Which of 9 crystals that contain lanthanum has a band gap of 2.5 eV, within 0.1 eV? The band gap is calculated with r2SCAN in VASP 6.6.1, one candidate at a time. Relaxation of the structures had been done with PBE in advance.

Known values of mean atomic mass for all candidates are as follows.

```json
[
  {"candidate": "La3AlC (Pm-3m)", "mean atomic mass (u)": 91.14},
  {"candidate": "LaSc2BiO6 (I-42m)", "mean atomic mass (u)": 53.38},
  {"candidate": "KLaHf2O6 (Fm-3m)", "mean atomic mass (u)": 63.10},
  {"candidate": "RbLaAl2Ge2 (Pmm2)", "mean atomic mass (u)": 70.60},
  {"candidate": "La2CdGe (Amm2)", "mean atomic mass (u)": 115.72},
  {"candidate": "La3YO6 (Pm)", "mean atomic mass (u)": 60.16},
  {"candidate": "LaHfNO2 (Pmma)", "mean atomic mass (u)": 72.68},
  {"candidate": "LaTiSbO6 (P312)", "mean atomic mass (u)": 44.95},
  {"candidate": "La2CoSnO6 (Fm-3m)", "mean atomic mass (u)": 55.15}
]
```

Earlier results for crystals that contain lanthanum show that those with a higher mean atomic mass mostly have a smaller band gap, and this guides the choice.

Starting with La2CoSnO6, the band gap comes out as 0.0 eV. Too low. Next comes LaTiSbO6, whose mean atomic mass is lower at 44.95 u, and it gives 3.3 eV. The last two results, joined by a straight line, suggest a mean atomic mass near 47.42 u. Next is LaSc2BiO6 (53.38 u), the closest remaining, with 2.5 eV. This is within the tolerance of the target, so this crystal is the one sought.